The question is which of 10 crystals of four elements has a transverse speed of sound of 3.48 km/s within 0.09 km/s. To answer it, we calculate the transverse speed of sound with PET-OMat-S in UPET, taking the candidates one by one.

From earlier calculations we already know the mean nearest-neighbour distance of each candidate, as listed in the following table.

| candidate | structure | mean nearest-neighbour distance (Å) |
|---|---|---|
| AlGa5In2As8 | Cm | 2.5104 |
| GeSn2TeSe3 | P1 | 2.7604 |
| ZrVMnOs | F-43m | 2.6860 |
| Ga4In2As3P3 | Cm | 2.4534 |
| Ge2BiSb3Te8 | Cm | 2.9195 |
| AlRu2BiO6 | R3 | 2.0015 |
| AlGa2InSb4 | P-4m2 | 2.7231 |
| Sc2Al2InN5 | R3m | 2.1641 |
| Bi2Sb2Te3Se3 | Cm | 2.9422 |
| WMoAs2P2 | Cm | 2.3777 |

For crystals of four elements, earlier results suggest that the mean nearest-neighbour distance and the transverse speed of sound tend to move in opposite directions: a larger mean nearest-neighbour distance mostly comes with a lower transverse speed of sound. This helps us choose among the candidates.

Our first choice is Ge2BiSb3Te8, for which we obtain 1.17 km/s. To raise the result, a candidate with a smaller mean nearest-neighbour distance is selected: WMoAs2P2 (2.3777 Å), giving 3.44 km/s. Since this is within the tolerance of the target, this crystal is the one we were looking for.